# How biaxial strain in the (10-10) plane controls the density of LaZnNi2 (P6_3/mmc)

Goal of this search: a density of 7.931 g/cm³ for LaZnNi2 (P6_3/mmc), with a tolerance of 0.020 g/cm³. The setting varied is biaxial strain in the (10-10) plane. Calculations use MACE-MPA-0 in MACE 0.3.16. The choice of settings is fixed. Calculations can be done at -1.5, 0, +1.5 and +3 %, and at no other values.

The search begins at -1.5 %, with a result of 8.182 g/cm³.

Our value is too high. Because stretching a crystal usually lowers its density, the search moves toward 0 %. That run gives 8.057 g/cm³.

By a straight line through the last two points, the target lies at about +1.5 %. The run at +1.5 %, the nearest setting, gives 7.928 g/cm³.

This is within the tolerance. The search ends.